The aim is to find the pressure that gives Al2GaInO6 (R3) a mean nearest-neighbour distance of 1.899 Å, within 0.001 Å. This is worked out with a series of calculations using PBEsol in VASP. The possible settings are 0, 2.5, 5 and 7.5 GPa. Runs at other values are not an option.

We start at 0 GPa and get 1.913 Å. With the current value too high, we can use a simple physical fact. Pressure usually brings the atoms closer together. Following this, the search moves to 5 GPa and obtains 1.899 Å. This is close enough to the target of 1.899 Å, and the search stops.